The thickness of a film with (010) faces at which the mean nearest-neighbour distance of NiSi (Pmmn) reaches 2.3056 Å, within 0.0008 Å, was determined from PET-OMAD-S calculations performed with UPET 0.3.1. Only the settings 6.5, 8.2, 9.8 and 11.4 Å could be sampled in the calculations.

The search was started at 9.8 Å, where 2.3117 Å was found. The value was too high. To establish the direction of the change, a further run was carried out at 11.4 Å, which gave 2.3140 Å. A step in the opposite direction, to 8.2 Å, was taken because the previous one had increased the deviation. This gave 2.3059 Å. With this value, the target is reproduced within the tolerance, and the search was terminated.